The target is a mean nearest-neighbour distance of 1.5769 Å, with a tolerance of 0.0400 Å. We compute candidates from 13 crystals of space group Cm one after the other, using MACE-MPA-0 in MACE. The candidates and their known mean atomic mass are:

```
candidate       mean atomic mass (u)
AlB5N6                          13.8
Ge2Bi2Te5                      133.5
Ga2AsP                          61.3
PtIr7SiGe7                     129.8
Sc2TiSiO7                       25.3
Mg2Zn3CdTe2Se4                  77.4
AlFe3Co                         50.7
Si2GeSn                         61.9
In2Cd3SiO8                      51.6
Mg2Cd3O5                        46.6
Sc2InBN4                        33.9
TaNb3VN5                        58.1
SnPb2Te2Se                     144.5
```

For crystals of space group Cm, earlier results link a higher mean atomic mass with a larger mean nearest-neighbour distance in most cases. The next choice relies on this.

1. The search opens with Mg2Zn3CdTe2Se4. Its mean nearest-neighbour distance is 2.5762 Å.
2. This is too high, so we take a crystal with a lower mean atomic mass next: Sc2TiSiO7, whose mean atomic mass is 25.3 u. It gives 1.7916 Å.
3. Too high. Next comes AlB5N6, with a lower mean atomic mass of 13.8 u. We obtain 1.5757 Å.

That is within the tolerance, so the search has found its crystal.